At which strain along [1-100] under uniaxial stress does the minimum direct gap of BN (P6_3/mmc) come to 3.577 eV, within 0.005 eV? I answered this with calculations using rev-vdW-DF2 in CP2K. Only -1.6, -0.8, 0, +0.8 and +1.6 % can be used as settings.

The first run, at 0 %, gives 3.529 eV.

The first result lies below the target. To find out which way to go, I made a second run at +1.6 % and obtained 3.474 eV.

Drawing a straight line through the two most recent results puts the target at roughly −1.40 %. The nearest setting I can use is −1.6 %. It gives 3.575 eV.

The value is within the tolerance, so the search was complete after three runs.